Among 9 crystals that contain ruthenium, we look for one with a maximum zone-centre phonon frequency without LO shift of 198.03 cm⁻¹, within 20.00 cm⁻¹. We calculate candidates one by one with SevenNet-0 in SevenNet. Earlier calculations give the mean nearest-neighbour distance of each candidate:

```
candidate   structure  mean nearest-neighbour distance (Å)
Sc2FeRuO6          R3                                2.040
NiRuGe2        P4/mmm                                2.621
Hf2VRu3Si3       Amm2                                2.526
Sr2ZrRuO6        I4/m                                2.145
CoPdRu2Si2      P-6m2                                2.437
Al4Ni3Ru       P4/mmm                                2.528
HfRuPb2O6        C2/m                                2.138
ZrRu        CsCl type                                2.843
TaRuO4         Pmn2_1                                1.944
```

The choice follows a trend seen in earlier results for crystals that contain ruthenium. Those with a larger mean nearest-neighbour distance mostly have a lower maximum zone-centre phonon frequency without LO shift.

For Hf2VRu3Si3, our first candidate, the maximum zone-centre phonon frequency without LO shift is 429.67 cm⁻¹. Since the value lies above the target, we move to a larger mean nearest-neighbour distance and take ZrRu, at 2.843 Å. It yields 74.67 cm⁻¹. Too low. A smaller mean nearest-neighbour distance should help, so we try NiRuGe2 (2.621 Å) and get 188.48 cm⁻¹. This crystal meets the requirement, and we end the search.